The strain normal to the plane of AlP (zinc blende) depends on the biaxial strain in the (001) plane. We look for the biaxial strain in the (001) plane at which it equals −1.6 %, within 0.2 %. All runs use r2SCAN in VASP. Only the settings -2, -1, +1 and +2 % are available for the calculations.

At +2 %, the calculation gives −2.0 %. We have a value that is too low. It is known that a crystal that is stretched in a plane usually gets thinner across it. That points the search toward −1 %. With −1 % we obtain 1.0 %.

The target lies between the results at −1 % and +2 %. So we try +1 %, which lies between them. It gives −1.0 %. Look at the neighbouring settings +1 % and +2 %. Their results bracket −1.6 %. Both miss the tolerance. The best available choice is +2 %, at −2.0 %. Interpolating linearly gives an estimate of about +1.6 %.